For NbMo2 (CdI2 type), the thickness of a film with (0001) faces is varied until the density of states near the Fermi level is within 0.1 states/eV per atom of 1.3 states/eV per atom. The runs use PBE in Quantum ESPRESSO. The available settings are limited to 5.6, 8.4, 11.2 and 14 Å.

The first run, at 8.4 Å, gives 1.0 states/eV per atom.

The value is too low. A single run gives no direction, so a second run follows at 14 Å, giving 0.8 states/eV per atom.

Since the last step moved the value away from the target, the next setting is 5.6 Å, on the opposite side. The result is 1.3 states/eV per atom.

The result lies close enough to the target of 1.3 states/eV per atom, so no further run is needed.